The task: find the biaxial strain in its plane at which CoCl2 (single layer) has an electron affinity of 4.105 eV, to within 0.004 eV. We compute with HSE06 in the unnamed code. All structures were relaxed with PBE before these calculations. Runs are possible at 0, +1.2, +2.4 and +3.6 %, and at no other setting.

We begin with 0 %. The result is 4.016 eV. The first run uses the extreme setting and gives a value that is too low. Only settings on one side remain, so the search moves to +2.4 %, which gives 4.076 eV. A linear estimate puts the target at about +3.6 %. The closest available setting is +3.6 %, which yields 4.104 eV. This matches the target 4.105 eV within the tolerance, so no further run is needed. The search uses three runs.